We want the band gap of Cs2O (R-3m) to equal 1.013 eV, within 0.010 eV. The setting we vary is the thickness of a film with (11-20) faces. Each run is an r2SCAN calculation in VASP. All structures had been relaxed in advance. That relaxation used PBE, a different method. Keep in mind that only a few settings are available. They are 4.3, 6.4, 8.5 and 10.7 Å.

First we try 6.4 Å. We obtain 0.891 eV.

This value is too low. One run does not tell us which way to go. So we make a second run at 10.7 Å, which gives 0.798 eV.

The last step went the wrong way. So we move to the other side, to 4.3 Å. It gives 1.016 eV.

We are done. The run at 4.3 Å gives 1.016 eV, close enough to 1.013 eV. In total we needed three runs.